Tuning the mean nearest-neighbour distance of AlGa4AsP4 (Cm) by share of Ga replaced by In

This exercise finds the share of Ga replaced by In giving AlGa4AsP4 (Cm) a mean nearest-neighbour distance of 2.390 Å, within 0.006 Å. All runs are LDA calculations in CP2K 2026.2. The choice of settings is limited to 0, 25, 50, 75 and 100 %.

The search begins at 100 %, with a result of 2.466 Å. The first result, taken at an end of the range, was too high. This leaves only one direction open. Running with 50 % gives 2.392 Å. The deviation from the target of 2.390 Å is within the tolerance, so no further runs are needed.